We want the biaxial strain in the (001) plane at which Sn4Te2SeS (Pm) has a mean nearest-neighbour distance of 2.7697 Å, to within 0.0008 Å. The runs below use r2SCAN in VASP. Keep in mind that the calculations are available at -0.8, 0, +0.8 and +1.6 % and at no other settings.

Starting at 0 %, we obtain 2.7717 Å. At this point the result is too high. It is known that stretching a crystal usually moves its atoms apart. Following that, the next run uses -0.8 %, and the value there is 2.7678 Å. The search ends without a match. Settings -0.8 % and 0 % are adjacent and bracket the target of 2.7697 Å, yet both miss the tolerance. Of the two, -0.8 % comes closest with 2.7678 Å. Interpolating linearly between them puts the target at roughly -0.41 %.